The aim was an effective hole mass of 0.979 mₑ for MoSeS (C2/m), within 0.010 mₑ, by adjusting the biaxial strain in the (100) plane. All runs were PBE+D3(BJ) calculations in VASP 6.6.1. We can run at -2, -1, 0, +1 and +2 %, but not at anything in between or beyond those.

At 0 %, the starting point, the result was 0.834 mₑ. Too low, then, though from one point there's no telling which way to go. I therefore did a second run at -1 %, which came out at 0.902 mₑ. A linear estimate from the last two points puts the target at roughly -2.1 %, so the next run was at -2 %, the closest available setting, giving 0.982 mₑ. That falls within the tolerance, so no further runs were needed.